Find the biaxial strain in the (0001) plane at which EuPbS2 (R-3m) has a mean nearest-neighbour distance of 2.949 Å, within 0.002 Å. The runs use SevenNet-l3i5 in SevenNet. The available settings are limited to -4.5, -3, -1.5 and 0 %.

Start at 0 %: the result is 2.963 Å.

The value is too high. We know that stretching a crystal usually moves its atoms apart, so -1.5 % is the setting to try, and it yields 2.948 Å.

This is within the tolerance, and the search stops here, after two runs.